Screening crystals with the spinel structure for a specified minimum optical phonon frequency

This experiment searches 8 crystals with the spinel structure for a minimum optical phonon frequency of 94 cm⁻¹, with a tolerance of 1 cm⁻¹. The minimum optical phonon frequency of each candidate is obtained separately with SevenNet-0+D3(BJ) in SevenNet 0.13.0. Below is the known mean atomic mass of every candidate.

| candidate | mean atomic mass (u) |
|---|---|
| ZnAl2S4 | 35.4 |
| ZnGa2O4 | 38.4 |
| MgAl2S4 | 29.5 |
| Zn2PbO4 | 57.4 |
| Sc2CdO4 | 38.0 |
| Al2HgS4 | 54.7 |
| Al2CdS4 | 42.1 |
| HfZn2O4 | 53.3 |

Among crystals with the spinel structure, earlier calculations indicate that a higher mean atomic mass usually goes with a lower minimum optical phonon frequency, and the search is guided accordingly.

The first candidate is ZnGa2O4, and its minimum optical phonon frequency comes out at 115 cm⁻¹. Too high. Moving to a higher mean atomic mass, the search takes Al2HgS4, whose mean atomic mass is 54.7 u, and obtains 71 cm⁻¹. Too low. Moving to a lower mean atomic mass, the search takes Al2CdS4, whose mean atomic mass is 42.1 u, and obtains 94 cm⁻¹. This is the crystal that was sought, and the search ends.